# Searching films with (11-20) faces that contain tin for a target density of states near the Fermi level

We look for a crystal with a density of states near the Fermi level of 0.489 states/eV per atom, give or take 0.010 states/eV per atom, among 8 films with (11-20) faces that contain tin. Each candidate is calculated in turn with PBE in SIESTA.

Earlier calculations provide the mean nearest-neighbour distance of every candidate, as summarized in the following table.

| candidate | crystal structure | film | mean nearest-neighbour distance (Å) |
|---|---|---|---|
| ZnSnN2(11-20) | P-6m2 | 5.5 Å | 2.10 |
| NiSnAs2(11-20) | R3m | 6.0 Å | 2.39 |
| CdCu2Sn(11-20) | P-6m2 | 6.3 Å | 2.58 |
| InAuPdSn(11-20) | – | 8 Å, In at the surface | 2.77 |
| AuPdSn2(11-20) | – | 8 Å, Sn at the surface | 2.77 |
| NiAuSn2(11-20) | P-3m1 | 10.4 Å | 2.63 |
| SnGeSiC(11-20) | R3m | 5.6 Å | 2.09 |
| AuPdSnPb(11-20) | – | 8 Å, Pb at the surface | 2.80 |

In films with (11-20) faces that contain tin, as earlier results show, the density of states near the Fermi level is mostly higher when the mean nearest-neighbour distance is larger. This served as our guide in the search.

1. The search begins with NiAuSn2(11-20). Its density of states near the Fermi level is 0.628 states/eV per atom.
2. To bring the value down, we take NiSnAs2(11-20), which has a smaller mean nearest-neighbour distance (2.39 Å). This gives 0.342 states/eV per atom.
3. The next candidate is chosen with a straight line through the last two results, which meets the target at a mean nearest-neighbour distance of about 2.51 Å. This is closest to CdCu2Sn(11-20) (2.58 Å), which gives 0.495 states/eV per atom.

The search stops at CdCu2Sn(11-20), whose result of 0.495 states/eV per atom meets the target. It took three runs in all.